## Tuning the band gap of Al2Ga3As4P (Cm) by varying the share of As replaced by Sb

Using Quantum ESPRESSO with PBE, we search for the share of As replaced by Sb at which the band gap of Al2Ga3As4P (Cm) equals 0.18 eV within 0.04 eV. Calculations are possible at 0, 25, 50 and 75 %, but not at any setting in between.

Starting at 50 %, we obtain 0.33 eV. This lies above the target, and one point alone does not tell us which way to move. At 25 % we obtain 0.46 eV. A linear estimate from the last two runs puts the target at about 79 %. The nearest setting we can use is 75 %, giving 0.21 eV. This result is close enough to the target, so no further runs are needed.